## A target minimum direct gap among crystals of space group C2/c

Target: a minimum direct gap of 0.86 eV, within 0.10 eV, among 8 crystals of space group C2/c. Candidates were calculated one by one with PW91 in GPAW 26.7.0. The crystal structures had been relaxed beforehand with PBE. The mean atomic mass is already known for each candidate:

```
candidate  mean atomic mass (u)
Ga2Ge2O7                  36.06
MgSiO3                    20.08
SiSn                      73.40
SiGe                      50.36
Cu2PbO2                   73.26
MgGeO3                    28.99
KFeS2                     39.77
MgTiO3                    24.03
```

For crystals of space group C2/c, earlier results show that a higher mean atomic mass mostly goes with a smaller minimum direct gap. The choice of candidate follows this.

For MgSiO3, the first candidate, the minimum direct gap is 4.79 eV. That is too high, so next is a crystal with a higher mean atomic mass: Cu2PbO2, at 73.26 u. It gives 0.83 eV. This is the crystal sought, so the search ends here.